Task: find the share of Sn replaced by Pb at which Cu2AuSn3 (Cm) has a lattice parameter c of 9.1340 Å, give or take 0.0010 Å. Each run uses PBE in the unnamed plane-wave code. Runs are only possible at 0, 5.56, 8.33 and 16.67 %.

The first run is at 5.56 %. It gives 9.1026 Å. That is too low. One run cannot show which way to go, so we try a second setting, at 0 %. It gives 9.1010 Å. The value moved away from the target. So we go the other way, to 16.67 %. This gives 9.1334 Å. The target is met, so the search finishes.